### Searching crystals of space group P3m1 that contain selenium for a target minimum direct gap

Among 13 crystals of space group P3m1 that contain selenium, we look for a minimum direct gap of 1.612 eV within 0.070 eV. Candidates are run one after another with PBE in GPAW. Prior to these calculations, each structure was relaxed using PBEsol. Below, every candidate appears with its known mean atomic mass.

| candidate | mean atomic mass (u) |
|---|---|
| Zn2TeSe | 84 |
| Zn4Te3Se | 90 |
| Mg4TeSe3 | 58 |
| MgCdSe2 | 74 |
| MgCdSeS | 62 |
| Ge2SnTe2Se | 100 |
| MgZnSe2 | 62 |
| ZnPb3Se4 | 125 |
| Pb4TeSe2S | 143 |
| Zn4TeSe2S | 72 |
| Mg4Te3Se | 70 |
| NaPTeSe | 65 |
| Mg2SeS | 40 |

The choice is guided by earlier results for crystals of space group P3m1 that contain selenium: where the mean atomic mass is higher, the minimum direct gap is mostly smaller.

First up is ZnPb3Se4: 1.271 eV.

Since the result falls short, the next pick has a lower mean atomic mass: Ge2SnTe2Se at 100 u, yielding 0.376 eV.

This run on Ge2SnTe2Se went the wrong way, showing that mean atomic mass is not the only factor. We continue the search. With the result too low, we turn to Mg4TeSe3, which has a lower mean atomic mass (58 u). Result: 1.588 eV.

With this result, the crystal that was looked for is found after three runs.